**BN (P6_3/mmc): determination of the strain along [0001] under uniaxial stress that yields a target band gap**

It is to be determined at which strain along [0001] under uniaxial stress the band gap of BN (P6_3/mmc) reaches 3.393 eV, within 0.007 eV. This is answered by calculations with rev-vdW-DF2 in VASP. Calculations can be performed only at -2.4, -1.6, -0.8 and 0 %.

The search is started at 0 %, where 3.484 eV is found.

The first run was made at the extreme setting of the range, and the value obtained there was too high. Only settings on one side remain, so -0.8 % is run next. It gives 3.443 eV.

From a linear estimate based on the last two results, the target is expected near -1.78 %. The closest setting that can be used is -1.6 %, where 3.397 eV is obtained.

This is within the tolerance around the target of 3.393 eV, and the search is ended after three runs.